**Selecting from films with (001) faces by ionisation energy**

Among 9 films with (001) faces, we looked for an ionisation energy of 5.287 eV, within 0.080 eV. The ionisation energy was computed with PBEsol in GPAW for one candidate at a time.

The table below lists the band gap of each candidate from earlier calculations.

<table>
<tr><th>candidate</th><th>crystal structure</th><th>film</th><th>band gap (eV)</th></tr>
<tr><td>Zn3Cd2F10(001)</td><td>–</td><td>8 Å, Cd at the surface</td><td>2.75</td></tr>
<tr><td>HfTiO4(001)</td><td>P2_1</td><td>5.0 Å</td><td>2.65</td></tr>
<tr><td>ZnP2(001)</td><td>–</td><td>14 Å, P at the surface</td><td>1.44</td></tr>
<tr><td>MgO(001)</td><td>rock salt</td><td>4.2 Å</td><td>3.42</td></tr>
<tr><td>ZrTiO4(001)</td><td>C2/m</td><td>7.2 Å</td><td>2.92</td></tr>
<tr><td>CsTlCl2(001)</td><td>–</td><td>14 Å, Tl at the surface</td><td>3.38</td></tr>
<tr><td>CaCl2(001)</td><td>–</td><td>10 Å, Ca at the surface</td><td>5.06</td></tr>
<tr><td>Si3Ge(001)</td><td>P2/m</td><td>6.7 Å, H-capped</td><td>0.95</td></tr>
<tr><td>SnTe(001)</td><td>rock salt</td><td>9.4 Å</td><td>0.20</td></tr>
</table>

Among films with (001) faces, a larger band gap mostly goes with a higher ionisation energy, according to earlier results. This trend guided the search.

SnTe(001) was calculated first. It gives 4.121 eV.

To raise the result, we chose ZnP2(001), whose band gap is larger (1.44 eV). This gives 5.068 eV.

The value is too low. The next candidate, HfTiO4(001), has a larger band gap of 2.65 eV and gives 4.668 eV.

With HfTiO4(001), the value moved away from the target. The band gap is therefore not all that matters, and we continued the search. To raise the result, we chose MgO(001), whose band gap is larger (3.42 eV). This gives 5.324 eV.

This crystal meets the target of 5.287 eV, and the search ends.